Which strain along [001] under uniaxial stress gives InAlSb2 (Cm) the wanted transverse strain

The task was to set the strain along [001] under uniaxial stress so that InAlSb2 (Cm) had a transverse strain of 0.3 %, within 0.1 %. Calculations with MACE-MPA-0 in MACE 0.3.16 answered it. The answer had to come from runs at -2, -1, +1 and +2 %. Those were the only settings allowed.

A first run at +1 % came out at -0.3 %.

The current value was too low. The next step followed from the fact that a crystal that is stretched in one direction usually shrinks across it. We chose -1 %. It gave 0.3 %. The result was close enough to the target of 0.3 %. The search ended after two runs.